At what shear strain between [001] and [110] does the minimum direct gap of BaTiO3 (cubic perovskite) reach 2.02 eV, to within 0.01 eV? In this example we answer that question with r2SCAN calculations in VASP. You cannot pick any setting you like, though. A run can be carried out at 0, +1.8, +3.6 and +5.4 % only.

The first run, at 0 %, gives 2.30 eV. Our first run sat at one end of the range of settings, and the value it gave was too high. The only way forward is towards the other end, so we try +3.6 % next and obtain 2.12 eV. The last two runs define a straight line, which crosses the target near +5.6 %. The closest setting on offer is +5.4 %. It gives 2.02 eV. This is within the tolerance, so the search ends here.

To sum up, the following table gathers the runs described so far, listed in the order in which they were done.

| strain (%) | minimum direct gap (eV) |
|---|---|
| 0 | 2.30 |
| 3.6 | 2.12 |
| 5.4 | 2.02 |